The aim is the biaxial strain in the (100) plane at which TiCu (P4/nmm) has a strain normal to the plane of 0.6 %, within 0.1 %. Runs with PBEsol in GPAW are used to find it. Runs are available only at -1, -0.5, +0.5 and +1 %.

At -1 %, the first result is 1.3 %.
So far the value was too high. The next setting, -0.5 %, lies on the side indicated by the fact that a crystal that is stretched in a plane usually gets thinner across it. Its result was 0.6 %.
This lies within the tolerance of the target, so the search ends.